For Mn2FeNi (P4/mmm), the biaxial strain in the (100) plane that gives a maximum atomic spin moment of 2.580 μB, within 0.005 μB, is sought with PBEsol calculations in GPAW. Only the settings -2.25, -1.5, -0.75 and 0 % are available for runs.

The first run, at 0 %, gives 2.681 μB. The first run used the extreme setting and gave a value that is too high, so only settings on one side remain. The next is -1.5 %, which gives 2.622 μB. A linear estimate from the last two runs puts the target near -2.57 %. The closest setting, -2.25 %, yields 2.581 μB. That is close enough to 2.580 μB, within tolerance, so no further run is made.